At which biaxial strain in the (001) plane does the Fermi velocity of YNiC2 (Amm2) reach 3.46 ×10⁵ m/s, within 0.02 ×10⁵ m/s? Calculations with PBEsol in VASP answer this. The possible settings are -3, -2, -1 and 0 %. Values between them were not calculated.

The search starts at 0 %. This gives 3.53 ×10⁵ m/s.
A result that is too high at an extreme setting leaves settings on one side only. The search therefore continued with -2 %. This run gave 3.34 ×10⁵ m/s.
A linear estimate from the last two runs puts the target near -0.7 %. The closest setting is -1 %, which gives 3.42 ×10⁵ m/s.
The search ended without a suitable setting. The settings -1 % and 0 % are neighbours, and the target lies between their results. Neither result is within the tolerance. The closest is -1 %, with 3.42 ×10⁵ m/s. Linear interpolation places the target of 3.46 ×10⁵ m/s at about -0.6 %.